## A target band gap among crystals of space group Cmc2_1

Among 14 crystals of space group Cmc2_1, I looked for one with a band gap of 1.17 eV, give or take 0.20 eV. Each candidate was calculated separately with r2SCAN in VASP. The atomic positions and cells were relaxed with PBEsol first, and the calculations here were run on those structures.

The mean atomic mass is already known for every candidate:

| candidate | mean atomic mass (u) |
|---|---|
| NiPt3Si4 | 94.5 |
| Si2As2O | 44.4 |
| Na2GeO3 | 27.8 |
| Ag2GeS3 | 64.1 |
| BaZnF4 | 46.5 |
| CoAs | 66.9 |
| Al3P2N | 26.2 |
| Si2N2O | 20.0 |
| Li2GeO3 | 22.4 |
| BaMo2Se2O11 | 41.4 |
| TaNb2N5 | 54.6 |
| Si2P2O | 26.8 |
| Li2FeO3 | 19.6 |
| CoO | 37.5 |

Among crystals of space group Cmc2_1, the earlier data show mean atomic mass and band gap mostly moving in opposite directions: a higher mean atomic mass usually means a smaller band gap. The choice of candidates follows that.

First up: BaZnF4, with a band gap of 5.41 eV. Since the result is above the target, I picked a crystal with a higher mean atomic mass, NiPt3Si4 with 94.5 u, and got 0.00 eV. Since the result is below the target, I picked a crystal with a lower mean atomic mass, CoAs with 66.9 u, and got 0.00 eV. Too low. Moving to a lower mean atomic mass, the next candidate is TaNb2N5 (54.6 u), which gives 1.22 eV. This crystal fits 1.17 eV, which means the search is over after four runs.